### Finding the biaxial strain in the (0001) plane that gives KNbO3 (R3m) a chosen band gap

Which biaxial strain in the (0001) plane gives KNbO3 (R3m) a band gap of 3.27 eV, within 0.01 eV? To find out, we calculate the band gap with TASK in VASP 6.6.1 at several settings. We did not relax the structures with the same method: that step had already been done with r2SCAN. We can carry out runs at -2, -1, 0, +1 and +2 % and at no other settings.

Our first calculation is made at 0 %. It gives 3.19 eV.
This is too low, and a single run does not tell us which way to go. A second run at −1 % gives 3.11 eV.
The last two points, joined by a straight line, reach the target at about +1.0 %. At +1 %, the nearest setting, the result is 3.27 eV.
This result lies within the tolerance, which completes the search.